We seek the biaxial strain in the (001) plane at which HfTi3O8 (P2) has a mean nearest-neighbour distance of 1.884 Å, to within 0.001 Å. The mean nearest-neighbour distance is calculated with PET-OMAD-S+D3(BJ) using UPET 0.3.1. Consider only 0, +1, +2 and +3 %, since runs at any other setting are not possible here.

At 0 %, the calculation yields 1.881 Å. The value so far is too low. Since stretching a crystal usually moves its atoms apart, the next setting is +2 %. It gives 1.887 Å. A linear estimate based on the last two runs gives about +1.0 %. At +1 %, the nearest available setting, the result is 1.884 Å. The value is accepted. In total, three runs were made.